The aim of this part was to find the share of Ge replaced by P at which the lattice parameter a of Ge4Sn (C2/m) reached 13.914 Å, within 0.001 Å. To answer this, calculations were run with PBE in the unnamed plane-wave code. The only settings at which runs could be carried out were 0, 4.17, 6.25 and 12.5 %.

A first run was made at 0 %. It gave 13.916 Å. With the first result too high at the outermost setting, only one direction was left to search. I then ran 6.25 %, and it gave 13.880 Å.

With the target between the results at 0 % and 6.25 %, the next setting was 4.17 %, between those two. The run gave 13.913 Å. As this was close enough to 13.914 Å, the search was finished.